Goal: the shear strain between [11-20] and [0001] where WN (WC type)'s Fermi velocity comes to 7.22 ×10⁵ m/s, within 0.03 ×10⁵ m/s. Calculations are done with PBEsol in FLEUR. We can run the calculation at 0, +1.8, +3.6 and +5.4 % only.

At 0 %, the first run gives 7.33 ×10⁵ m/s. Run one used an end setting and came out too high. That leaves settings on one side only. Next is +3.6 %, which gives 7.04 ×10⁵ m/s. From the last two runs, a straight line puts the target at about +1.4 %. The nearest setting is +1.8 %. There we get 7.23 ×10⁵ m/s. That is close enough. The search took three runs.